## Screening of crystals that contain aluminium for a target Debye temperature

Among 15 crystals that contain aluminium, a crystal with a Debye temperature of 715.40 K within 10.00 K is sought. The candidates are calculated one after another with MEAM in LAMMPS 22 Jul 2025. For each candidate, the volume per atom obtained in earlier calculations is given in the table below.

```json
[
  {"candidate": "Al4Co3Ni (Im-3m)", "volume per atom (Å³)": 11.731},
  {"candidate": "AlPt (R-3m)", "volume per atom (Å³)": 14.742},
  {"candidate": "AlPt (P2_13)", "volume per atom (Å³)": 14.502},
  {"candidate": "AlPd8 (I4/mmm)", "volume per atom (Å³)": 14.335},
  {"candidate": "Al2CoNi (P2/m)", "volume per atom (Å³)": 11.860},
  {"candidate": "MgAl (R-3m)", "volume per atom (Å³)": 19.884},
  {"candidate": "AlNi (P4/mmm)", "volume per atom (Å³)": 11.907},
  {"candidate": "MgAl (WC type)", "volume per atom (Å³)": 19.877},
  {"candidate": "Al2CoNi (Pmma)", "volume per atom (Å³)": 11.857},
  {"candidate": "Al3Co (P-6m2)", "volume per atom (Å³)": 14.836},
  {"candidate": "AlNi (R-3m)", "volume per atom (Å³)": 12.848},
  {"candidate": "TiAl4Ni (Amm2)", "volume per atom (Å³)": 15.013},
  {"candidate": "Al3Co (Cu3Au type)", "volume per atom (Å³)": 13.810},
  {"candidate": "AlNi (CsCl type)", "volume per atom (Å³)": 11.907},
  {"candidate": "AlN (wurtzite)", "volume per atom (Å³)": 10.440}
]
```

Among crystals that contain aluminium, a larger volume per atom has been found in earlier results to go mostly with a lower Debye temperature, and the selection was guided accordingly.

For Al2CoNi (Pmma), the first crystal calculated, the Debye temperature comes out as 540.04 K.

This result is too low, so a crystal with a smaller volume per atom is taken next: AlN, with a volume per atom of 10.440 Å³. It gives 712.09 K.

The target of 715.40 K is reached within the tolerance, and the search was completed after two runs with this crystal.